## Search for the pressure at which Al4TeSeS2 (P3m1) reaches a set band gap

The question is at which pressure the band gap of Al4TeSeS2 (P3m1) reaches 0.354 eV, within 0.020 eV. I answer it with LDA (VWN) calculations in FLEUR. Before these calculations, I had relaxed the crystal structures with r2SCAN+D3(BJ). The protocol allows runs at 0, 1.5, 3 and 6 GPa and at no other settings.

I start at 0 GPa. The result is 0.483 eV. The first run, at the extreme end of the available settings, gave a result that was too high, so only the settings on one side of it remain. I continue with 1.5 GPa, which gives 0.344 eV. The result lies within the tolerance. I end the search after two runs.